Here we search among crystals. There are 8 crystals that contain gallium to choose from. We want an effective electron mass of 0.040 mₑ (within 0.010 mₑ). Each calculation uses VASP with PBEsol and covers one candidate. The crystal structures were relaxed beforehand, with LDA. Each candidate's band gap is known from earlier calculations. The table lists them.

| candidate | band gap (eV) |
|---|---|
| Al2GaP3 (P3m1) | 1.381 |
| AlGaAg2Te4 (I-4) | 0.770 |
| Ga4AsP3 (Amm2) | 1.196 |
| Al3Ga2In3As8 (Pm) | 0.702 |
| Al4GaIn3As8 (Amm2) | 0.898 |
| AlGa4In3As8 (Pm) | 0.314 |
| AlGaInAs3 (P3m1) | 0.307 |
| YSc2Ga2N5 (Imm2) | 0.738 |

In earlier results for crystals that contain gallium, band gap and effective electron mass mostly rise together. So we pick candidates by their band gap. The first candidate is Al4GaIn3As8. Its effective electron mass comes out at 0.073 mₑ. Above the target, so the next candidate should have a smaller band gap. AlGaAg2Te4, at 0.770 eV, gives 0.079 mₑ. With AlGaAg2Te4, we got further from the target, not closer. The rule of thumb failed here. Other factors matter besides the band gap. The search continues. Since the value exceeds the target, the next candidate should have a smaller band gap. This is YSc2Ga2N5, at 0.738 eV, which yields 0.292 mₑ. The result for YSc2Ga2N5 moved away from the target. This goes against the rule of thumb. So the band gap is not all that counts. We carry on. Since the value exceeds the target, the next candidate should have a smaller band gap. This is AlGaInAs3, at 0.307 eV, which yields 0.036 mₑ. That is our crystal. In total we made four runs.